Here we search for one setting. What pressure brings the lattice parameter c of Ti5Se4 (I4/m) to 3.4407 Å? We accept any result within 0.0040 Å. The runs use the unnamed code with r2SCAN. Runs are possible at 0, 2.5, 5 and 7.5 GPa, and at no other setting.

First try: 0 GPa. This gives 3.4956 Å. So far the value is too high. Since pressure usually shortens the lattice parameters, the search moves to 2.5 GPa. That run gives 3.4657 Å. A linear estimate gives about 4.6 GPa. We pick 5 GPa, the closest available setting. The run gives 3.4382 Å. That is within the tolerance, so the search ends.